Tuning the band gap of SiGe (zinc blende) by thickness of a hydrogen-capped film with (110) faces

Calculations with WC in PySCF are used to find at which thickness of a hydrogen-capped film with (110) faces the band gap of SiGe (zinc blende) equals 1.012 eV, within 0.060 eV. Structural relaxation was done beforehand with PBEsol, a different method from that of the calculations themselves. Calculations are available only at 3.9, 5.9, 7.9 and 9.8 Å.

At 3.9 Å, the first calculation gives 2.131 eV. At the first setting, which lies at the edge of the range, the value was too high. The search continues on the only side left, with 5.9 Å, and the result is 1.456 eV.

The last step helped but fell short, so 7.9 Å, further on, comes next. It yields 1.143 eV. The direction was right, but the step was too short. A run at 9.8 Å, further along, gives 0.971 eV. The target is reached within the tolerance, and the search finishes here.

For reference, the runs are summarized below in the order in which they were performed.

| thickness (Å) | band gap (eV) |
|---|---|
| 3.9 | 2.131 |
| 5.9 | 1.456 |
| 7.9 | 1.143 |
| 9.8 | 0.971 |